**Search over strain along [001] under uniaxial stress for a chosen transverse strain of MgTiPtO4 (Imma)**

A transverse strain of -0.372 %, within 0.070 %, is targeted for MgTiPtO4 (Imma) by varying the strain along [001] under uniaxial stress. All runs were made in Quantum ESPRESSO with PBEsol. Calculations can be carried out at -2, -1, +1 and +2 % only.

The first run, at +2 %, gives -0.661 %. The value so far is too low. Since a crystal that is stretched in one direction usually shrinks across it, the next run uses +1 %, which gives -0.330 %. The result is close enough to the target of -0.372 %, and two runs were needed in total.